### Strain along the line at right angles to a shortest lattice vector under uniaxial stress as a control parameter for the film height of Sc2Te2Se (single layer)

For Sc2Te2Se (single layer), the strain along the line at right angles to a shortest lattice vector under uniaxial stress required to bring the film height to 6.58 Å, within 0.01 Å, was established by a series of PBEsol calculations with VASP. Only the settings -2.4, -1.2, 0, +1.2 and +2.4 % could be sampled in the calculations.

The first calculation, performed at −2.4 %, yielded 6.71 Å. The first run sat at the edge of the available settings and exceeded the target. The search therefore moved inward to 0 %, where the result was 6.65 Å. A straight line through the last two runs reaches the target at about +2.8 %. The nearest available setting, +2.4 %, gave 6.58 Å. This result agrees with the target within the tolerance, so that no further runs were required.

For reference, the runs discussed above are tabulated below in the order in which they were made.

| strain (%) | height (Å) |
|---|---|
| −2.4 | 6.71 |
| 0 | 6.65 |
| 2.4 | 6.58 |